**Searching among crystals of space group P4mm for a chosen maximum zone-centre phonon frequency without LO shift**

Suppose we need a crystal with a maximum zone-centre phonon frequency without LO shift of 399.1 cm⁻¹, within 40.0 cm⁻¹, and we have 14 crystals of space group P4mm to choose from. The maximum zone-centre phonon frequency without LO shift is calculated with PBE in the unnamed plane-wave code, one candidate at a time.

For each candidate the mean atomic mass is known in advance, as the following table shows.

<table>
<tr><th>candidate</th><th>mean atomic mass (u)</th></tr>
<tr><td>Cd2CuSnO4</td><td>59</td></tr>
<tr><td>In2Tl2IBr2Cl</td><td>120</td></tr>
<tr><td>Hf2Si2PI</td><td>95</td></tr>
<tr><td>YCoO3</td><td>39</td></tr>
<tr><td>Nb2CrWN2</td><td>75</td></tr>
<tr><td>AuAsO2</td><td>76</td></tr>
<tr><td>K2In2IBr2Cl</td><td>79</td></tr>
<tr><td>InTlBrCl</td><td>109</td></tr>
<tr><td>CrWO6</td><td>41</td></tr>
<tr><td>Ta3Mo3N4</td><td>89</td></tr>
<tr><td>Al5NiPt2Ru2</td><td>79</td></tr>
<tr><td>In2Ag2IBr2Cl</td><td>96</td></tr>
<tr><td>WSO6</td><td>39</td></tr>
<tr><td>Ba2SrTi3O9</td><td>43</td></tr>
</table>

Earlier work on crystals of space group P4mm shows a trend that helps here, since a higher mean atomic mass tends to come with a lower maximum zone-centre phonon frequency without LO shift. Following this trend, we can pick the next candidate more sensibly. Our first choice is Ba2SrTi3O9. Its maximum zone-centre phonon frequency without LO shift turns out to be 790.0 cm⁻¹. The result is too high. Following our rule, we turn to Nb2CrWN2, which has a higher mean atomic mass of 75 u, and obtain 572.9 cm⁻¹. Estimate by straight line: mean atomic mass ≈ 101 u. Next In2Ag2IBr2Cl (96 u): 139.9 cm⁻¹. Since the result is too low, the next candidate should have a lower mean atomic mass. AuAsO2, at 76 u, gives 413.1 cm⁻¹. This crystal therefore meets the target of 399.1 cm⁻¹ within the tolerance, and the search stops after four runs.